Band gap of crystals that contain germanium: search for a target value

Calculations with G0W0@PBE in VASP were made, one candidate at a time, to find which of 8 crystals that contain germanium had a band gap of 0.588 eV within 0.030 eV. The crystal structures had been relaxed with r2SCAN+rVV10 beforehand. Each candidate's mean atomic mass, known beforehand, is given in the table below.

<table>
<tr><th>candidate</th><th>structure</th><th>mean atomic mass (u)</th></tr>
<tr><td>Ge2SeS</td><td>Pmn2_1</td><td>64.1</td></tr>
<tr><td>GeICl</td><td>Pnma</td><td>78.3</td></tr>
<tr><td>GeSnTeSe</td><td>Pmc2_1</td><td>99.5</td></tr>
<tr><td>Ge4TeSe3</td><td>Pm</td><td>81.9</td></tr>
<tr><td>Ge2Bi2Te5</td><td>P-3m1</td><td>133.5</td></tr>
<tr><td>GeSnO2</td><td>P4mm</td><td>55.8</td></tr>
<tr><td>Ge4Te2SeS</td><td>Pm</td><td>82.1</td></tr>
<tr><td>GeS</td><td>Pnma</td><td>52.3</td></tr>
</table>

The choice was guided by earlier results for crystals that contain germanium, in which a higher mean atomic mass mostly went with a smaller band gap.

The first candidate was GeSnO2, with a band gap of 0.951 eV.

This was too high, so a crystal with a higher mean atomic mass came next: Ge2SeS, whose mean atomic mass was 64.1 u. It gave 1.326 eV.

Against the rule of thumb, Ge2SeS took the result further from the target. The mean atomic mass was clearly not the only factor, and the search continued. Since the value exceeded the target, Ge4Te2SeS, with its higher mean atomic mass of 82.1 u, was taken next, giving 0.714 eV.

Too high, so the search moved to a higher mean atomic mass, choosing GeSnTeSe at 99.5 u. It gave 0.568 eV.

This was the crystal that was sought, and the search stopped after four runs.